For ZnHg2Te3 (Imm2), the task is to tune the share of Te replaced by S until the density is 6.888 g/cm³ to within 0.020 g/cm³. The calculations were done with PBE in the unnamed code. The calculations can only be done at 0, 33.3, 66.7 and 100 %. Any answer has to come from that set.

The first run, at 100 %, gives 6.384 g/cm³. That first value was too low, and because it came from the setting at the edge of the range, there's just one direction left to try. 33.3 % came next and gave 6.792 g/cm³. That moved the right way but not far enough, so the next run is further on, at 0 %. It gives 6.878 g/cm³. That's within the tolerance, so the search is done.

Here are all the runs described above, in the order I ran them:

| share replaced (%) | density (g/cm³) |
|---|---|
| 100 | 6.384 |
| 33.3 | 6.792 |
| 0 | 6.878 |